Setting the band gap of CdHgS2 (P3m1) by varying the strain along [0001] under uniaxial stress

We determine the strain along [0001] under uniaxial stress at which CdHgS2 (P3m1) has a band gap of 1.118 eV. The tolerance is 0.004 eV. Calculations use HSE06@PBE as implemented in GPAW. All structures had been relaxed with PBEsol before these calculations. Calculations are available only at -2, -1, 0, +1 and +2 %.

The first run, at 0 %, gives 1.143 eV. This value is too high. One run does not show the direction, so we try -1 %. It gives 1.162 eV. A linear estimate places the target near +1.3 %. The closest available setting is +1 %. The run gives 1.120 eV. This agrees with the target within the tolerance, and the search ends.